# Which strain along [110] under uniaxial stress gives SiO2 (I-42d) the wanted minimum optical phonon frequency

Finding the strain along [110] under uniaxial stress at which the minimum optical phonon frequency of SiO2 (I-42d) is 124.2 cm⁻¹, within 2.0 cm⁻¹, took several r2SCAN calculations in the unnamed plane-wave code, which I describe below. The settings open to us are 0, +1, +2 and +3 %, and no other values can be run.

The first run, at 0 %, gave 141.6 cm⁻¹. With the first run at the very end of the range and its value too high, there was just one direction left to go. +1 % came next and gave 135.6 cm⁻¹. The last two runs, joined by a straight line, point to about +2.9 %. I ran the nearest setting available, +3 %, which came out at 120.9 cm⁻¹. With the target somewhere between the results at +1 % and +3 %, I chose +2 %, between the two, and obtained 128.5 cm⁻¹. The search ended without a match. The target of 124.2 cm⁻¹ lies between the results for the neighbouring settings +2 % and +3 %, but neither comes within the tolerance. +3 % is the closer one, giving 120.9 cm⁻¹. Interpolating linearly between the two, the target would be reached at about +2.6 %.